To find the pressure that brings the lattice parameter a of Co3IrSi3Ge (R3) to 6.3559 Å (within 0.0050 Å), I ran a series of PBE calculations with GPAW. The settings available are 0, 2.5, 5, 7.5 and 10 GPa. No other values can be run.

I started at 0 GPa, which gives 6.4527 Å. The value so far is too high. Since pressure usually shortens the lattice parameters, the next setting to try is 2.5 GPa, and that gives 6.4266 Å. Drawing a straight line through the last two points puts the target near 9.3 GPa. The closest setting I can use is 10 GPa, and it gives 6.3571 Å. So 10 GPa does it, with 6.3571 Å. That took three runs in total.